We sought the biaxial strain in the (001) plane at which the in-plane stress of In3As2P (Imm2) reaches -0.497 GPa to within 0.090 GPa, using GFN1-xTB calculations in tblite. Runs are available at -1.6, -0.8, +0.8 and +1.6 % and at no other settings.

At -1.6 %, the initial run gave a value of -0.920 GPa. The current result was too low, and given that more stretching needs more tensile stress, the appropriate next setting was -0.8 %. This run returned -0.450 GPa. With this value inside the tolerance, the search was concluded. Interpolating the results, a value of exactly -0.497 GPa would be expected at approximately -0.880 %.